Candidates from a set of 14 crystals of three elements are calculated in turn, with PET-OMat-S in UPET, until one has a maximum zone-centre phonon frequency without LO shift within 30.0 cm⁻¹ of 867.0 cm⁻¹. The table gives the known mean atomic mass for every candidate.

| candidate | mean atomic mass (u) |
|---|---|
| ZrHf3N4 (I4/mmm) | 85.3 |
| Al8Sn3C3 (C2/m) | 43.4 |
| In4CoCu7 (P-3m1) | 80.3 |
| Ge4SeS3 (Pm-3m) | 58.2 |
| MnNi9Pt2 (P4/mmm) | 81.1 |
| TiWC2 (P-6m2) | 63.9 |
| Nb6P5C (P2/m) | 60.4 |
| Si3Ge3N8 (R-3m) | 29.6 |
| Sc3GaN4 (P-43m) | 32.6 |
| WSiO5 (Pm) | 41.7 |
| CoRuSi2 (P4mm) | 54.0 |
| Fe2Co3Pt (Cmmm) | 80.6 |
| VInC2 (R3m) | 47.4 |
| Ni3Cu3Sb2 (Pmm2) | 76.3 |

Among crystals of three elements, a higher mean atomic mass has mostly gone with a lower maximum zone-centre phonon frequency without LO shift in earlier results. The choice of candidates follows this.

1. The search starts with ZrHf3N4, which gives 498.3 cm⁻¹.
2. Since the value is too low, the search moves to a lower mean atomic mass. Nb6P5C, with 60.4 u, gives 606.5 cm⁻¹.
3. This is too low, so a crystal with a lower mean atomic mass is next: Al8Sn3C3, with 43.4 u. It gives 719.2 cm⁻¹.
4. To raise the value, a candidate with a lower mean atomic mass is taken: Sc3GaN4, at 32.6 u. The result is 616.5 cm⁻¹.
5. Contrary to the expected tendency, Sc3GaN4 lies further from the target than before. The mean atomic mass alone does not decide the outcome, and the search goes on. Since the value is too low, the search moves to a lower mean atomic mass. Si3Ge3N8, with 29.6 u, gives 854.4 cm⁻¹.

The target was 867.0 cm⁻¹. This crystal meets it within the tolerance, so the search stops here.